Which of the gallium-doped crystals that contain silicon has the substitution energy we need

To find which of 9 gallium-doped crystals that contain silicon has a substitution energy within 0.050 eV of 0.272 eV, I calculated the candidates in turn with PET-OMat-S, using UPET. Earlier calculations give the change in volume per atom for each candidate, as follows:

| candidate | crystal structure | defect | change in volume (%) |
|---|---|---|---|
| HfCoNiSi2 | I-4m2 | Ga-doped, cell of 25 atoms | 0.94 |
| Si7Sn | P-4m2 | Ga-doped, cell of 32 atoms | 0.65 |
| SiGeSnN4 | Imma | Ga-doped, cell of 28 atoms | 0.81 |
| SiGe7 | Amm2 | Ga-doped, cell of 32 atoms | -0.03 |
| LaPt2Si2 | Cmme | Ga-doped, cell of 30 atoms | 0.98 |
| PtSi | Pnma | Ga-doped, cell of 32 atoms | 0.81 |
| Si5Ge6Sn | P3m1 | Ga-doped, cell of 36 atoms | 0.37 |
| Si5GeSnC5 | P3m1 | Ga-doped, cell of 36 atoms | 1.26 |
| MoSiGe | I4mm | Ga-doped, cell of 27 atoms | -0.04 |

Earlier results for gallium-doped crystals that contain silicon show that those with a larger change in volume per atom mostly have a higher substitution energy, so I used that to guide my choice.

The first crystal I calculated was Ga-doped HfCoNiSi2, which gave 1.058 eV. That was too high. I tried Ga-doped Si5Ge6Sn next, with a change in volume per atom of 0.37 %, which is smaller, and found -0.077 eV. From a linear estimate based on the last two results, the target should be near a change in volume per atom of 0.55 %. The closest remaining candidate is Ga-doped Si7Sn, at 0.65 %, which gave 0.225 eV. Ga-doped Si7Sn meets the target with 0.225 eV. It took three runs.